Screening crystals that contain tin for a target mean nearest-neighbour distance

Of 14 crystals that contain tin, which reaches a mean nearest-neighbour distance of 3.054 Å (tolerance 0.040 Å)? Each candidate is calculated in turn with r2SCAN in VASP. Each candidate's mean atomic mass is already available:

| candidate | structure | mean atomic mass (u) |
|---|---|---|
| BaGa4Sn | P3m1 | 89.16 |
| MgCd2SnO4 | P3m1 | 53.98 |
| Cs4Au7Sn2 | R-3m | 165.22 |
| Ba3SrSn2O8 | Cm | 61.79 |
| SnSb | rock salt | 120.23 |
| BaSrHfSnO6 | Pmmm | 61.81 |
| Rb2SnCl6 | Fm-3m | 55.82 |
| Zn3Sn2Se4S | Cm | 78.15 |
| SiGe2SnO8 | P2/m | 35.00 |
| HfPt2Sn | Heusler | 171.84 |
| CdSn4Te3S2 | I4mm | 103.42 |
| CdSnAs2 | R-3m | 95.24 |
| LaSn3 | Cu3Au type | 123.76 |
| Cs2SnPbBr2Cl4 | I4/mmm | 89.33 |

Among crystals that contain tin, those with a higher mean atomic mass have mostly had a larger mean nearest-neighbour distance in earlier results. The choice follows this trend. For BaSrHfSnO6, calculated first, the result is 2.225 Å. A higher mean atomic mass should raise the result. Candidate LaSn3 (123.76 u) gives 3.389 Å. Straight-line estimate: mean atomic mass 105.93 u. Next: CdSn4Te3S2, at 103.42 u. Result 2.857 Å. A straight line through the last two results puts the target at a mean atomic mass of about 110.95 u. Nearest among those left: SnSb (120.23 u), giving 3.067 Å. This crystal meets the target within tolerance, found after four runs. End of search.